# Target minimum direct gap for MgB2H8 (P4_2nm): search over biaxial strain in the (100) plane

Calculations with PBEsol in Quantum ESPRESSO 7.5 are used to determine the biaxial strain in the (100) plane at which the minimum direct gap of MgB2H8 (P4_2nm) equals 5.086 eV, within 0.005 eV. Calculations are available only at the following settings: -1, -0.5, 0, +0.5 and +1 %.

At 0 %, the first run yields 5.122 eV.
The value is too high. One run does not indicate the direction, so a second run follows at +0.5 %, giving 5.144 eV.
From a straight line through the two latest runs, the target lies at about -0.82 %. The nearest setting available is -1 %. It gives 5.071 eV.
A linear estimate based on the last two runs points to about -0.69 %, and the nearest available setting, -0.5 %, yields 5.096 eV.
The search ends without a match. The settings -1 % and -0.5 % are adjacent, and their results bracket the target of 5.086 eV, yet both fall outside the tolerance. The closest result, 5.096 eV, belongs to -0.5 %. A straight line between the two results meets the target at approximately -0.70 %.